This record follows a search through 12 crystals that contain indium for a maximum zone-centre phonon frequency without LO shift of 152 cm⁻¹, within 10 cm⁻¹. Each candidate is calculated in turn with MACE-MPA-0, using MACE.

The mean nearest-neighbour distance of each candidate is known from earlier calculations and is listed below.

| candidate | structure | mean nearest-neighbour distance (Å) |
|---|---|---|
| YIn3N4 | R-3m | 2.374 |
| AlInSbN | R3m | 2.170 |
| In3NiAg | P3m1 | 2.746 |
| GaInCu2Pd2 | P-6m2 | 2.585 |
| In3Ni4Ag3 | P2/m | 2.613 |
| ScInTe2Se | P2/m | 2.852 |
| Y3InO | Pm-3m | 2.611 |
| Al3InNi2 | Fmm2 | 2.522 |
| InGeSbS4 | I-4m2 | 2.609 |
| Ga3In3Sb2As4 | Pm | 2.581 |
| LaGaInCo | Cmmm | 2.673 |
| BaSrIn2As2 | Pm | 2.947 |

For crystals that contain indium, earlier results suggest that a larger mean nearest-neighbour distance usually comes with a lower maximum zone-centre phonon frequency without LO shift, and the search follows this.

The first candidate is YIn3N4, whose maximum zone-centre phonon frequency without LO shift comes out at 495 cm⁻¹.

The value is too high, which points to a larger mean nearest-neighbour distance. The next choice, ScInTe2Se at 2.852 Å, yields 182 cm⁻¹.

A straight line through the two latest results meets the target at a mean nearest-neighbour distance of about 2.898 Å, so the next candidate is BaSrIn2As2, at 2.947 Å. It yields 153 cm⁻¹.

This crystal meets the target of 152 cm⁻¹, and the search stops after three runs.